The task is to find, among 10 crystals that contain barium, a crystal whose volume per atom is 22.389 Å³ within 0.400 Å³. I run PET-MAD-S 1.6 in UPET for one candidate after another. For each candidate I already have the mean atomic mass, shown in the table below.

| candidate | structure | mean atomic mass (u) |
|---|---|---|
| Ba2HfNbO6 | P4/mmm | 64.21 |
| Ba2Hf2N3Cl3 | P-4m2 | 78.00 |
| BaPd2SbP | P4mm | 100.58 |
| BaCdPF | P4/nmm | 74.93 |
| BaCuPbO4 | I4mm | 67.44 |
| Ba4Ti5PbO15 | P4/mmm | 49.43 |
| BaZn2TeC | P3m1 | 81.54 |
| Ba3Al2In2 | Immm | 99.37 |
| Ba3SnO4 | I4/mmm | 74.34 |
| BaSrF4 | Pmn2_1 | 50.16 |

To pick candidates, I rely on what earlier results show for crystals that contain barium: those with a higher mean atomic mass mostly have a larger volume per atom.

I start with BaCuPbO4. The calculation gives 14.018 Å³. This is too low, so I take a crystal with a higher mean atomic mass next: Ba2Hf2N3Cl3, whose mean atomic mass is 78.00 u. It gives 21.091 Å³. A straight line through the last two results puts the target at a mean atomic mass of about 79.94 u. Of the candidates left, BaZn2TeC comes nearest (81.54 u), and it gives 22.182 Å³. The result for BaZn2TeC is 22.182 Å³, which meets the target. I stop here after three runs.